The search covers 11 crystals of space group R-3m, looking for a c-axis phonon-limited electron mobility at 300 K of 124.8 cm²/(V s) within 20.0 cm²/(V s). I calculated the c-axis phonon-limited electron mobility at 300 K for one candidate at a time, with r2SCAN in VASP. Mobilities combine HSE06 bands (VASP) with GGA electron–phonon couplings (Quantum ESPRESSO).

Earlier calculations give the band gap for every candidate, listed here:

```
candidate  band gap (eV)
ScAuO2              2.21
CaZn3O4             2.20
Mg2SeS              2.63
Ca2TeS              1.77
BP                  1.01
Sr2SeS              2.70
ScAuS2              1.43
AlAuS2              2.00
InAuS2              1.25
GaAuS2              0.98
AlAgS2              2.14
```

For crystals of space group R-3m, earlier results suggest a trend: the band gap and the c-axis phonon-limited electron mobility at 300 K tend to move in opposite directions, so those with a larger band gap mostly have a lower c-axis phonon-limited electron mobility at 300 K. This guides which one to pick.

For the first run I took InAuS2, and the result is 446.8 cm²/(V s). Too high, so the next choice is a crystal whose band gap is larger. That is CaZn3O4, at 2.20 eV, and it comes out at 221.5 cm²/(V s). A linear estimate from the last two runs gives a band gap of roughly 2.61 eV. The nearest crystal still available is Mg2SeS (2.63 eV), with a result of 137.6 cm²/(V s). That is close enough to 124.8 cm²/(V s), so the search stops with this crystal.